### The shear strain between [11-20] and [1-100] at which Al3SbAs2 (P3m1) reaches the wanted band gap

In this part we want to find the shear strain between [11-20] and [1-100] at which the band gap of Al3SbAs2 (P3m1) reaches 0.660 eV, within 0.010 eV. To answer this we ran calculations with PBEsol in GPAW. Only the settings 0, +1.5, +3 and +4.5 % were possible for the runs.

The first run, at +4.5 %, gives 0.376 eV.
The value from the first run, at the extreme setting, was too low. With only one direction left to go, we moved on to +1.5 %. This run gave 0.589 eV.
Following a straight line through the two latest points, the target should be at roughly +0.5 %. At 0 %, the closest setting available, we get 0.662 eV.
The result at 0 %, 0.662 eV, is within the tolerance, so 0 % is our answer. The search took three runs.